**Selecting from films with (110) faces by ionisation energy**

Which of 11 films with (110) faces has an ionisation energy of 6.707 eV, within 0.100 eV? We calculate the ionisation energy one candidate at a time with LDA in GPAW. We take the crystal structures from an earlier relaxation with r2SCAN.

From earlier calculations we already know the band gap of every candidate. The table collects these values.

```
candidate	crystal structure	film	band gap (eV)
AgGaS2(110)	I-42d	6.1 Å	1.87
SnC(110)	zinc blende	10.8 Å, H-capped	1.63
ZnSe(110)	zinc blende	12.0 Å	1.55
Cs2PtH3F3(110)	Fmm2	12.4 Å	2.26
K2SiF6(110)	Fm-3m	11.4 Å	6.64
SnPbTe2(110)	P4/mmm	12.7 Å	0.72
PbS(110)	rock salt	12.5 Å	1.02
AlPO4(110)	C222_1	10.2 Å	5.16
HfO2(110)	I4_1/amd	8.4 Å	3.79
InCuSe2(110)	I-42d	8.2 Å	0.61
ZrSnS4(110)	Imma	10.3 Å	1.00
```

Earlier results for films with (110) faces show that those with a larger band gap mostly have a higher ionisation energy. We use this to guide the choice.

The first candidate is SnC(110), and its ionisation energy comes out as 4.617 eV.

We need a larger band gap and take AlPO4(110), with 5.16 eV. It returns 8.342 eV.

Fitting a straight line to the last two results places the target at a band gap of about 3.61 eV. HfO2(110), at 3.79 eV, is the closest of those left, and its result is 6.642 eV.

That matches the target 6.707 eV within the tolerance, and the search stops at this crystal after three runs.